The biaxial strain in the (0001) plane is sought at which HfTaSe4 (P-3m1) has a density of 7.85 g/cm³, within 0.01 g/cm³, using calculations with r2SCAN+D3(BJ) in GPAW. Calculations are available only at 0, +0.5, +1 and +1.5 %.

The initial run at +0.5 % yields 7.91 g/cm³. It is known that stretching a crystal usually lowers its density. As the current value is too high, the next run uses +1.5 % and gives 7.79 g/cm³.

By a linear estimate from the last two runs, the target lies at about +1.00 %. The nearest setting, +1 %, yields 7.85 g/cm³. The result meets the target of 7.85 g/cm³ within the tolerance, so the search stops here.

In order of execution, the runs are as follows.

```
strain (%),density (g/cm³)
0.5,7.91
1.5,7.79
1,7.85
```